The goal is to find the share of S replaced by Te that brings the work function of Zr2Hf2Se3S5 (single layer) to 5.121 eV, with a tolerance of 0.008 eV. Each run is a PBEsol calculation in VASP. The available runs cover 20, 60, 80 and 100 %, and no other settings.

At 80 %, the first calculation gives 5.022 eV.

Too low so far. Since one run says nothing about the direction, we add a run at 100 %. It gives 4.933 eV.

From a straight line through the last two points, the target should lie near 58 %. The closest setting we can use is 60 %, and there the result is 5.102 eV.

The result moved the right way without reaching the target. A run further on, at 20 %, gives 5.121 eV.

That meets the target of 5.121 eV within the tolerance, and the search ends.

Here are all of these runs together, in the order we carried them out.

```
share replaced (%)  work function (eV)
80                               5.022
100                              4.933
60                               5.102
20                               5.121
```